To find where the density of states near the Fermi level of TaWN2 (Imm2) equals 0.46 states/eV per atom within 0.02 states/eV per atom, we vary the thickness of a film with (100) faces and calculate each setting with r2SCAN in GPAW. We compute this quantity only at 4.3, 5.8, 7.2 and 8.7 Å.

Starting at 8.7 Å, we obtain a value of 0.32 states/eV per atom. Because the first run sits at an extreme setting and its value falls short of the target, every remaining candidate lies on one side. The next run uses 7.2 Å and yields 0.46 states/eV per atom. The result meets the tolerance, and no further runs are needed.